The in-plane Young's modulus of sheets that contain boron and the choice of a suitable crystal

Among 8 sheets that contain boron, one is sought whose in-plane Young's modulus equals 144.0 N/m within 3.0 N/m. The candidates are calculated one after the other with GFN1-xTB in tblite 0.8.0.

The table below lists the mean nearest-neighbour distance of each candidate, as obtained in earlier calculations.

| candidate | mean nearest-neighbour distance (Å) |
|---|---|
| BAs | 1.9330 |
| B6P5N | 1.7221 |
| B3P2N | 1.5986 |
| B6PN5 | 1.4817 |
| B3PN2 | 1.5390 |
| B4P3N | 1.6638 |
| BP | 1.8649 |
| B4PN3 | 1.5178 |

Among sheets that contain boron, the in-plane Young's modulus has in earlier results mostly fallen as the mean nearest-neighbour distance rises, and the search is guided accordingly.

1. Starting with B6P5N, the calculated in-plane Young's modulus is 137.2 N/m.
2. The value is too low. Taking B4P3N next, whose mean nearest-neighbour distance is 1.6638 Å and thus smaller, gives 143.1 N/m.

B4P3N meets the target with 143.1 N/m, after two runs in total.